This workflow looks for the strain along [100] under uniaxial stress that brings the volume per atom of SnSiO4 (P2_1) to 17.378 Å³, with a tolerance of 0.009 Å³. The calculations use PET-OMAD-S in UPET 0.3.1. No run can be made at settings other than -2.25, -1.5, -0.75 and 0 %.

At 0 %, the first calculation gives 17.492 Å³. A result that is too high can be corrected with a known relation, namely that stretching a crystal usually gives it more volume. Following it, the search continues at −0.75 %, which gives 17.439 Å³. The last two results define a straight line that reaches the target at about −1.61 %. Since the closest setting available is −1.5 %, the next run uses it and gives 17.378 Å³. This value matches 17.378 Å³ within the tolerance, which ends the search.